PdP2 (C2/c): vary share of P replaced by Si until the lattice parameter c is 5.872 Å (tolerance 0.002 Å). Calculated with PBEsol using VASP 6.6.1. Runs are available only at 0, 4.17, 6.25 and 12.5 %.

Start at 6.25 %. Result: 5.877 Å. High by more than the tolerance. Second point at 0 %: 5.855 Å. From a linear fit to the last two runs, target near 4.8 %. Closest setting 4.17 % gives 5.871 Å. The result is close enough to 5.872 Å. Search ends.

All runs described above, in the order they were made:

```
share replaced (%)  c (Å)
6.25                5.877
0                   5.855
4.17                5.871
```